At which strain along [11-20] under uniaxial stress does the band gap of ZnS (R3m) reach 2.08 eV, within 0.01 eV? We answer this with PBEsol calculations in VASP 6.6.1. The workflow accepts only -3.6, -2.4, -1.2 and 0 % as settings, so the answer has to come from this list.

Starting at 0 %, we obtain 2.11 eV. We begin at the edge of the range and get a value that is too high. This leaves one direction open, so we continue with -1.2 % and obtain 2.08 eV. This lies within the tolerance, so the search stops here after two runs.